This search looks for the biaxial strain in the (001) plane that gives Ti2SiGeN4O2 (P1) a volume per atom of 15.03 Å³, within 0.02 Å³. All runs use MACE-MPA-0 in MACE 0.3.16. The available settings are -1, -0.5, 0, +0.5 and +1 %. No others can be run.

The search starts at 0 %, which gives 15.18 Å³. The result is too high. From physics, stretching a crystal usually gives it more volume. That points to −0.5 % as the next setting. −0.5 % gives 15.10 Å³. A straight line through the last two runs reaches the target at about −0.94 %. The nearest available setting is −1 %. It gives 15.02 Å³. The value is within the tolerance. The target was 15.03 Å³. Runs made: three runs.